# WSnO5 (I4mm): density against pressure

The task is to find the pressure for which the density of WSnO5 (I4mm) equals 4.932 g/cm³, allowing 0.020 g/cm³. Runs are done with PBE in GPAW. We are restricted to 0, 3, 6 and 9 GPa. Any other setting cannot be run.

First run at 0 GPa: 4.790 g/cm³.

As the value is too low and pressure raises the density, the search moves to 3 GPa. This gives 4.925 g/cm³. This is close enough to 4.932 g/cm³, so the search ends here, after two runs.